Task: find the biaxial strain in the (110) plane at which Cd2TeSe (P-4m2) has a density of 5.466 g/cm³ ± 0.008 g/cm³, using PET-OMat-S in UPET. Calculations are limited to the settings -3.6, -2.4, -1.2 and 0 %.

The run at 0 % comes first and returns 5.419 g/cm³. The current result is too low. Because stretching a crystal usually lowers its density, the step goes to -1.2 %. It gives 5.467 g/cm³. That meets the target 5.466 g/cm³ within the tolerance. Search complete after two runs.